Finding the strain along [11-20] under uniaxial stress that gives GeSn3Te4 (R3m) the wanted mean nearest-neighbour distance

The task is to find the strain along [11-20] under uniaxial stress at which the mean nearest-neighbour distance of GeSn3Te4 (R3m) reaches 2.953 Å, within 0.001 Å. We answer this with PBEsol calculations in VASP. The settings we are able to run are -3.6, -2.4, -1.2 and 0 %, and no others.

The first setting is -3.6 %, which gives 2.934 Å. We know that stretching a crystal usually moves its atoms apart. With the current value too low, that points towards -2.4 %, and the run there gives 2.944 Å. A straight line through the last two runs reaches the target at about -1.3 %. The nearest setting available is -1.2 %, which gives 2.953 Å. This is within the tolerance of the target, so the search stops here.